At which strain along [100] under uniaxial stress does the volume per atom of Mn6GeSn (P4/mmm) come to 13.636 Å³, within 0.005 Å³? I answered this with SevenNet-l3i5 calculations in SevenNet. The available settings are 0, +0.5, +1 and +1.5 %. No runs are possible between or beyond these values.

I began with a run at 0 % and got 13.538 Å³. At this point the result was too low. It is known that stretching a crystal usually gives it more volume, and that told me which side to search on. The next setting was +0.5 %, with a result of 13.573 Å³. Drawing a straight line through the last two results, I expected the target near +1.40 %. The closest setting I could use was +1.5 %, which gave 13.639 Å³. Since this lies within the tolerance, no further runs were needed. The search took three runs in total.